For Cu2SeO (P-4m2), the question is which biaxial strain in the (001) plane gives a mean nearest-neighbour distance of 2.1001 Å within 0.0008 Å. Each run is a PBE calculation in VASP. Calculations are available only at -1.6, -0.8, 0, +0.8 and +1.6 %.

The search begins at 0 % with a result of 2.1040 Å. The current result is too high, and stretching a crystal usually moves its atoms apart. The search therefore moves to −1.6 %. This gives 2.0961 Å. A linear estimate through the last two points gives about −0.79 %, so the next run is at −0.8 %. It yields 2.0999 Å. This value is close enough to 2.1001 Å, so no further runs are needed. Total: three runs.